Matching a required effective electron mass within a set of crystals of three elements

Target: an effective electron mass of 1.49 mₑ, within 0.03 mₑ, among 9 crystals of three elements. Each candidate is calculated with PBEsol in the unnamed plane-wave code, one after the other. For each candidate, the band gap is already known from earlier calculations:

| candidate | structure | band gap (eV) |
|---|---|---|
| Zr5HfN8 | I-4 | 1.442 |
| Zn2Sn5O7 | C2/m | 0.368 |
| Li7BiO6 | R3 | 2.192 |
| ThZr2O6 | C2/m | 4.390 |
| CaSiAs2 | I-42d | 0.676 |
| ZrSO | P4/nmm | 0.595 |
| Al3Ga2As5 | R3m | 0.954 |
| TiWO5 | Pmc2_1 | 1.020 |
| Y2Ti2O7 | Fd-3m | 2.864 |

In crystals of three elements, the effective electron mass is mostly larger when the band gap is larger, as earlier results show. The search uses this trend to pick candidates.

The first candidate is Zr5HfN8, with an effective electron mass of 0.58 mₑ. To raise the result, the search moves to a larger band gap, choosing Y2Ti2O7 (2.864 eV). Its result is 0.84 mₑ. Since the value is below the target, a crystal with a larger band gap is chosen next. This is ThZr2O6, at 4.390 eV, and it gives 1.49 mₑ. That is within the tolerance, which ends the search with this crystal.